# Finding the biaxial strain in the (10-10) plane that gives CdTe (wurtzite) its wanted band gap

The aim is to find the biaxial strain in the (10-10) plane at which CdTe (wurtzite) attains a band gap of 1.54 eV, to within 0.02 eV. Calculations with B3LYP in PySCF provide the answer. The crystal structures rest on a relaxation with r2SCAN, carried out before the present calculations. We restrict the runs to -1.6, -0.8, 0, +0.8 and +1.6 %, and no intermediate settings are computed.

We begin at 0 % and obtain 1.67 eV. The value lies above the target. One run alone does not reveal the direction, so we try −0.8 % next and obtain 1.68 eV. The result moves away from the target. We turn to the other side, at +0.8 %, and obtain 1.59 eV. Drawing a straight line through the two latest results puts the target near +1.69 %. At +1.6 %, the closest setting on offer, the result is 1.51 eV. No available setting meets the target. The target of 1.54 eV lies between the results for +0.8 % and +1.6 %, which are neighbours, and +1.6 % comes closest with 1.51 eV. Linear interpolation between them places the target near +1.30 %.

All of these runs appear in the following table, in the order in which they were carried out.

```
strain (%)  band gap (eV)
0                    1.67
−0.8                 1.68
0.8                  1.59
1.6                  1.51
```